### Setting the volume per atom of AlIn4Sb3P2 (Imm2) through the biaxial strain in the (001) plane

At what biaxial strain in the (001) plane does AlIn4Sb3P2 (Imm2) reach a volume per atom of 29.079 Å³, to within 0.020 Å³? I run LDA calculations in SIESTA 5.4.2 to answer that. I can run the calculations at -1, -0.5, 0, +0.5 and +1 % and at no other settings.

The first run, at -0.5 %, gives 28.955 Å³. At this point the result is too low, and stretching a crystal usually gives it more volume. That points to +0.5 %, and the run there gives 29.204 Å³. Drawing a straight line through the last two results, I expect the target near 0.00 %. I run the nearest available setting, 0 %, and get 29.084 Å³. This meets the target 29.079 Å³ within the tolerance, so no further runs are needed.